For MoS2 (P6_3/mmc), which strain along [1-100] under uniaxial stress brings the density to 5.18 g/cm³, within 0.01 g/cm³? Each trial is an LDA calculation in CP2K 2026.2. The available settings are -1.6, -0.8, 0, +0.8 and +1.6 %. There are no runs at any other setting.

We start at 0 %. That gives 5.23 g/cm³. We know that stretching a crystal usually lowers its density. With the current value too high, that points to +0.8 %, and the run there gives 5.21 g/cm³. A linear estimate from the last two runs gives about +2.00 %. The closest available setting is +1.6 %, and it gives 5.18 g/cm³. This lies within the tolerance of the target, and the search is done.